Which of these 9 crystals that contain selenium comes to a formation energy of -1.08 eV/atom within 0.02 eV/atom? Candidates are taken one at a time, with PBEsol calculations in GPAW 26.7.0. The mean atomic mass is available for all the candidates, as follows.

| candidate | structure | mean atomic mass (u) |
|---|---|---|
| Bi3SbTe3Se3 | Cm | 136.8 |
| ZnGeSe2 | R-3m | 74.0 |
| Mg3TeSe2 | Cmc2_1 | 59.7 |
| OsSe4 | C2/m | 101.2 |
| Zn4TeSeS2 | P-42m | 66.5 |
| Co3Ge2Se2 | R-3m | 68.6 |
| GeBi2Te3Se | Imm2 | 136.1 |
| Zn4Be2Te2Se3S | Cm | 67.0 |
| Cd4TeSeS2 | Cmmm | 90.0 |

Previous results suggest that, for crystals that contain selenium, the formation energy is mostly higher where the mean atomic mass is higher. Candidates are picked with this in mind.

1. We begin with Cd4TeSeS2. Its formation energy is calculated as -0.40 eV/atom.
2. As the result is above the target, the next candidate should have a lower mean atomic mass. Mg3TeSe2, at 59.7 u, comes out at -1.08 eV/atom.

That is the one. Two runs in all.